**Searching crystals that contain potassium for a chosen density of states near the Fermi level**

The aim was to find, among 8 crystals that contain potassium, one whose density of states near the Fermi level is 1.00 states/eV per atom to within 0.01 states/eV per atom, calculating candidates one after another with SCAN in VASP. Earlier calculations provide the volume per atom for the candidates, as summarised in the table.

```
candidate	structure	volume per atom (Å³)
KLaTa2O6	Fm-3m	12.928
KCu4S3	P4/mmm	17.074
KCu4O3	P4/mmm	13.331
KNbS3	cubic perovskite	22.780
KGaHg2	F-43m	25.788
KNbSe3	cubic perovskite	26.334
K3Sr	Cu3Au type	69.653
KFe2As2	I4/mmm	19.248
```

For crystals that contain potassium, earlier results show a higher density of states near the Fermi level mostly where the volume per atom is larger, so this trend guides the search.

The search began with KFe2As2, with a result of 0.43 states/eV per atom.

This is too low, so we turned to a crystal with a larger volume per atom: K3Sr, whose volume per atom is 69.653 Å³, gives 1.00 states/eV per atom.

The result falls within the tolerance, so this is the crystal the search was looking for.